The search concerns PbSe (rock salt) and asks which thickness of a film with (110) faces brings its ionisation energy to 4.92 eV, within 0.02 eV. The answer is obtained from HSE06@PBE calculations in GPAW. Prior to these calculations, the structures had been relaxed with LDA. Calculations are available only at 4.4, 8.7, 13.1 and 17.4 Å.

Initially, a run is made at 13.1 Å. It returns 4.81 eV. Since the result falls short of the target and the direction of the dependence is not yet known, a further run follows at 17.4 Å. The result there is 4.76 eV. The last step moved the value away from the target. The next run is therefore made on the other side, at 8.7 Å, and gives 4.91 eV. With this result inside the tolerance, the search is complete after three runs.